### Matching a set maximum atomic spin moment within crystals with the spinel structure

One candidate at a time, the maximum atomic spin moment of 10 crystals with the spinel structure is calculated with PBE+U in VASP until one comes to 4.46 μB, within 0.20 μB. The volume per atom of each candidate is known from previous calculations:

```
candidate,volume per atom (Å³)
BeNi2O4,8.80
CdCo2O4,10.74
Mn2AgO4,12.17
Mn2InO4,12.66
Cr2CoO4,10.84
MnIn2O4,13.78
Cr2AuO4,12.02
Cr2CuO4,10.79
Al2CuO4,9.66
Cr2AgO4,11.87
```

In earlier results for crystals with the spinel structure, the maximum atomic spin moment is mostly larger when the volume per atom is larger. This is used to choose the next candidate.

For Al2CuO4, the first candidate, the maximum atomic spin moment comes out as 0.56 μB. To bring the value up, MnIn2O4 is taken next, with a larger volume per atom of 13.78 Å³. It gives 4.61 μB. This crystal meets the criterion, so no further candidates are checked.